The ionisation energy is to be calculated with HSE06 in VASP, one crystal at a time, until one of 12 films with (100) faces is found with a value of 5.71 eV, within 0.05 eV. Before these calculations, the crystal structures had been relaxed with PBEsol. The following values of band gap come from earlier calculations on the candidates.

```
candidate	crystal structure	film	band gap (eV)
Al2Ga2InP5(100)	I-4m2	5.9 Å	0.810
Cu2AgCl3(100)	I-4m2	7.5 Å	2.304
Al2GaAs3(100)	Imm2	8.0 Å	1.783
Al3As2P(100)	I-4m2	7.9 Å	1.858
RbAuS(100)	–	10 Å, Au at the surface	2.910
Ca4P2O(100)	I4/mmm	4.5 Å	1.552
Pb2SeS(100)	Pmn2_1	4.3 Å	2.257
Al5As4P(100)	I-4m2	4.0 Å	2.679
Si2Ge(100)	C2/m	11.7 Å, H-capped	1.658
SiGeSn(100)	C2/m	12.4 Å, H-capped	1.109
Al6AsP4N(100)	–	8 Å, N at the surface	2.100
Mg5Zn10Te9Se6(100)	–	11 Å, Se at the surface	2.479
```

In earlier results for films with (100) faces, those with a larger band gap mostly also had a higher ionisation energy. This trend is used to decide which candidate to try next.

The first run is for Al3As2P(100) and gives 5.94 eV.

Since the value is too high, the next crystal should have a smaller band gap. The choice is Si2Ge(100), at 1.658 eV, and it yields 4.99 eV.

A straight line through the last two results puts the target at a band gap of about 1.810 eV. Of the remaining candidates, Al2GaAs3(100) comes nearest (1.783 eV), and it gives 5.70 eV.

This value satisfies the tolerance, and the search among the crystals stops with this one.